Searching among films that contain yttrium for a chosen surface energy

The search here runs through 13 films that contain yttrium, looking for a surface energy of 0.801 J/m² within 0.060 J/m². Each candidate is calculated in turn with r2SCAN, using VASP 6.6.1. Previous calculations supply the mean nearest-neighbour distance for all of the candidates, collected here.

```
candidate     crystal structure    film  mean nearest-neighbour distance (Å)
YNi2B2C(100)             I4/mmm   3.5 Å                               1.7976
YIn3(111)            Cu3Au type   5.3 Å                               3.0391
YAg(110)              CsCl type  10.1 Å                               3.0108
YSc4N5(001)                I4/m   6.8 Å                               2.2212
YIr(110)              CsCl type  14.3 Å                               2.9093
NaYS2(11-20)               R-3m   9.8 Å                               2.6970
YWN3(001)                  C2/c   8.7 Å                               1.9262
Y2C(11-20)                 R-3m   7.1 Å                               2.2886
LuYO3(11-20)               P3m1   7.3 Å                               2.1464
YRh2Si2(100)             I4/mmm   6.0 Å                               2.4889
YCuAs2(100)              P4/nmm   7.7 Å                               2.5332
YScInN3(100)               C2/m   9.8 Å                               2.1593
YScN2(100)               P4/nmm   5.0 Å                               2.1845
```

Previous results offer a hint for films that contain yttrium: where the mean nearest-neighbour distance is larger, the surface energy is mostly lower. The search starts with LuYO3(11-20), which gives 1.627 J/m². Too high, then. Next is NaYS2(11-20), whose mean nearest-neighbour distance of 2.6970 Å is larger, and it yields 0.975 J/m². A linear estimate aims at a mean nearest-neighbour distance of about 2.8439 Å, and YIr(110), at 2.9093 Å, is the nearest candidate remaining. It gives 1.618 J/m². The rule of thumb fails for YIr(110), whose result moves away from the target. Something besides mean nearest-neighbour distance matters, so more candidates follow. Since the value is above the target, YIn3(111) follows, its mean nearest-neighbour distance of 3.0391 Å being larger. It returns 0.798 J/m². This is the crystal the search was looking for, found after four runs.